Target: a band gap of 3.34 eV ± 0.01 eV for HfNF (half-Heusler). Parameter varied: thickness of a film with (110) faces. Method: AM05, SIESTA. No relaxation was performed at this stage. The structures had already been relaxed with PBEsol. Only the settings 5.4, 9.1, 12.7 and 16.3 Å are available for the calculations.

At 9.1 Å the first result is 3.24 eV. The value falls short of the target, and one run does not show which way to go, so 16.3 Å is tried next. It gives 3.36 eV.

Between 9.1 Å and 16.3 Å the result passes the target. The intermediate setting 12.7 Å gives 3.34 eV. This meets the target of 3.34 eV within the tolerance, and the search stops here.

Each of the runs described is set out in the table that follows, in the order performed.

\begin{tabular}{lr}
\hline
thickness (Å) & band gap (eV) \\
\hline
9.1 & 3.24 \\
16.3 & 3.36 \\
12.7 & 3.34 \\
\hline
\end{tabular}